Here we search 12 crystals of space group Pmmm for a density of 6.460 g/cm³ within 0.200 g/cm³. We run PET-OMat-S calculations in UPET, one candidate after the other.

The table below lists the mean atomic mass of each candidate, which is already known.

| candidate | mean atomic mass (u) |
|---|---|
| Hf2SiGe | 114 |
| GaCu2Ag3Pd2 | 92 |
| Ce4CdCu2Au | 125 |
| TaVO4 | 49 |
| Fe3CoNi8 | 58 |
| NbCr5C6 | 35 |
| AlNiCuMo | 61 |
| Ti2TaNbSi4 | 60 |
| ZrTi2TaSi4 | 60 |
| TaCoRhRu | 111 |
| Mn2Al4GaNi | 43 |
| HfVSi2 | 71 |

Earlier results for crystals of space group Pmmm suggest a trend: a higher mean atomic mass usually comes with a higher density. The choice of candidates follows this trend. We begin with HfVSi2, which gives 7.718 g/cm³. Too high. We therefore choose Fe3CoNi8, with a lower mean atomic mass of 58 u, and obtain 8.754 g/cm³. With Fe3CoNi8, the result moved away from the target although the mean atomic mass pointed the other way. We take this into account and go on. To bring the result down, we pick a crystal with a lower mean atomic mass, namely NbCr5C6 at 35 u. The calculation gives 6.482 g/cm³. This result agrees with 6.460 g/cm³ within the tolerance, and the search ends with this crystal after three runs.